## Finding the biaxial strain in the (001) plane at which CuBiS2 (Pnma) reaches a given minimum direct gap

In this exercise we look for the biaxial strain in the (001) plane at which CuBiS2 (Pnma) has a minimum direct gap of 0.567 eV, within 0.009 eV. The calculations are done with PBE in Quantum ESPRESSO. The setting cannot be varied freely here, because results can be obtained at 0, +1.2, +2.4 and +3.6 % and at no other values.

We begin at 0 % and obtain 0.633 eV.
The first run sat at the very edge of the available settings, and its value came out too high. That leaves only one direction in which to move, so the next run uses +2.4 %. The result is 0.508 eV.
If the last two results are joined by a straight line, the target falls at about +1.3 %. We calculate at +1.2 %, the available setting nearest to it, and get 0.569 eV.
This is within the tolerance of the target, so the search ends here.

To close the exercise, the table below summarizes each run in the sequence in which it was made.

```
strain (%)	minimum direct gap (eV)
0	0.633
2.4	0.508
1.2	0.569
```